At which strain along [010] under uniaxial stress does the band gap of SiGeN2O (Cm) reach 3.282 eV? We allow a tolerance of 0.010 eV and find the answer with PBE calculations in VASP. It helps to know from the start that runs are possible only at 0, +1, +2 and +3 % and at no setting in between.

To start, we run the calculation at 0 %. It gives 3.407 eV. A value that is too high at an extreme setting narrows the search a good deal: only the settings on one side are left. Following this, we move on to +1 %. The calculation gives 3.348 eV. A straight line through the last two runs reaches the target at about +2.1 %. The nearest setting available is +2 %, and it gives 3.278 eV. This is close enough to the target of 3.282 eV, so the search ends after three runs.